The question was at which biaxial strain in the (010) plane the volume per atom of Si3Ge4Sn (Amm2) reached 23.5 Å³, within 0.1 Å³. We answered it with PBE calculations in Quantum ESPRESSO. The available settings were -3, -2, -1 and 0 %. No others could be used.

A first run at 0 % came out at 23.8 Å³. Stretching a crystal usually gives it more volume. The value so far was too high, so this fixed the side to search. We ran -2 % and obtained 23.1 Å³. From the last two runs, a straight line gave about -0.9 %. We took -1 %, the closest available. It gave 23.5 Å³. The target of 23.5 Å³ was met at -1 %, with 23.5 Å³. That took three runs.

All runs described above are collected here, in the order in which they were done.

| strain (%) | volume per atom (Å³) |
|---|---|
| 0 | 23.8 |
| -2 | 23.1 |
| -1 | 23.5 |